For 10 crystals that contain germanium, the task is to find one whose effective hole mass equals 0.68 mₑ within 0.07 mₑ, by calculating the effective hole mass of single candidates in GPAW 26.7.0 with PBE. For each candidate, the minimum direct gap has been obtained in earlier calculations. These values are listed here.

```
candidate            minimum direct gap (eV)
ZrTiGeO6 (P3m1)                          1.7
Zr3GeO8 (Cmmm)                           2.3
Ti3NiPt2Ge3 (I-4m2)                      0.8
SiGeSn4O8 (P3m1)                         1.5
Si7Ge3 (R3m)                             0.9
Ge2O3 (P2_1/c)                           1.9
Si9Ge5 (C2)                              0.9
HfTi2Ge3O9 (P4/mmm)                      1.5
SiGe4SnN8 (C2/m)                         1.2
Si5GeC6 (P31m)                           2.4
```

The choice of candidates is guided by earlier results for crystals that contain germanium, in which a larger minimum direct gap mostly goes with a larger effective hole mass. Starting with ZrTiGeO6, a value of 0.95 mₑ was obtained. As the last result is too high, HfTi2Ge3O9, with a smaller minimum direct gap (1.5 eV), was calculated next and gave 1.61 mₑ. This step, with HfTi2Ge3O9, went the wrong way despite the rule of thumb, and the minimum direct gap alone clearly does not settle the matter. The search is continued. Since the value was above the target, Ti3NiPt2Ge3 was tried next, with a smaller minimum direct gap of 0.8 eV. The result was 0.74 mₑ. This crystal reproduces 0.68 mₑ within the tolerance and is therefore the one that was looked for.